The strain along [1-100] under uniaxial stress at which the volume per atom of La2Zn17 (R-3m) comes to 17.078 Å³, within 0.010 Å³, is sought. Calculations were performed with PET-OMat-S in UPET 0.3.1. No settings other than 0, +0.75, +1.5 and +2.25 % were considered in the calculations.

A first run is made at 0 %. It gives 16.946 Å³. The next run used +0.75 %, which gave 17.011 Å³. This setting was chosen on the side indicated by physics, since stretching a crystal usually gives it more volume and the preceding value was too low. The target is estimated at about +1.52 % by a straight line through the two latest runs. The nearest setting that can be used is +1.5 %, and it gives 17.077 Å³. The deviation from the target is within the tolerance. The search was therefore closed.